In this section, 11 crystals of space group P2_1/m were searched for one with a density of 5.923 g/cm³ to within 0.200 g/cm³. The runs were made one after another with PET-OMat-S in UPET.

Before the search, the mean atomic mass of every candidate was available. These values are listed in the table that follows.

```
candidate	mean atomic mass (u)
GeSn2Te2Se	107.37
HfTiSi2	70.63
ZrNbSi2	60.08
TaNb2N3	68.13
NbMoS3	57.01
NbV	71.92
Ti2AlCu	46.57
ZrHfNbN3	67.44
TaVNi6	73.01
CoNiPd2Pt2	120.10
Nb2Se3	84.55
```

In choosing among the candidates, use was made of earlier results for crystals of space group P2_1/m: those with a higher mean atomic mass had mostly shown a higher density. The search began with TaVNi6, which gave 10.323 g/cm³. The value lay above the target. The next candidate therefore had a lower mean atomic mass: Ti2AlCu, with 46.57 u, which gave 5.019 g/cm³. A straight line through the last two results put the target at a mean atomic mass of about 51.08 u. Of the candidates left, NbMoS3 came nearest, at 57.01 u, and it gave 5.398 g/cm³. A straight line through the two most recent results met the target at a mean atomic mass of about 71.47 u. Since NbV came nearest with 71.92 u, it was taken next and gave 7.452 g/cm³. A linear estimate from the last two results placed the target near a mean atomic mass of 60.82 u. The closest remaining candidate was ZrNbSi2, with 60.08 u, which gave 6.016 g/cm³. This crystal was therefore the one sought, and the search ended after five runs.